This search uses PBEsol in VASP to calculate the volume per atom of 12 crystals of space group Imm2, one at a time, until one comes to 12.18 Å³ within 0.70 Å³.

Each candidate's mean atomic mass is already available. Here they are.

| candidate | mean atomic mass (u) |
|---|---|
| Al4In4Bi4As3P | 104 |
| In2Se3 | 93 |
| GaIn4Sb3P2 | 96 |
| CdPb2TeSe2 | 135 |
| Al2CoCu2 | 48 |
| Ba5In4Te4S7 | 94 |
| TiWSi2 | 72 |
| SiGe3Sn2 | 81 |
| Al3SbAs2 | 59 |
| ZrTiSnPbO6 | 56 |
| Zn4CdO5 | 45 |
| Co2Ni2PdSi10 | 42 |

For crystals of space group Imm2, earlier data suggest the mean atomic mass and the volume per atom mostly rise together: a higher mean atomic mass usually means a larger volume per atom. This steers the search.

For the first candidate, TiWSi2, the calculated volume per atom is 14.42 Å³. Above target. Next is ZrTiSnPbO6, chosen for its lower mean atomic mass (56 u), and it gives 13.36 Å³. Too high, so the next pick has a lower mean atomic mass. That is Al2CoCu2, at 48 u, and it comes out at 12.31 Å³. This is the crystal we were looking for, found after three runs.